**Finding the biaxial strain in the (010) plane that gives MgZnCd2O4 (Cmc2_1) a set volume per atom**

Target: a volume per atom of 13.72 Å³ for MgZnCd2O4 (Cmc2_1), within 0.03 Å³. Calculations with PBEsol in VASP search over biaxial strain in the (010) plane. Available settings for runs: -3.6, -2.4, -1.2 and 0 %, and none in between.

Starting at 0 % gives 13.91 Å³. So far the result is too high, and stretching a crystal usually gives it more volume. The search therefore moves to −1.2 %: 13.78 Å³.

Right direction, too short a step. The next run, at −2.4 %, gives 13.64 Å³. Neither −2.4 % nor −1.2 % gives a result within tolerance of the target, 13.72 Å³, although the target lies between their results. The nearer one is −1.2 % (13.78 Å³). By a straight line between the two, the target would be reached at about −1.7 %.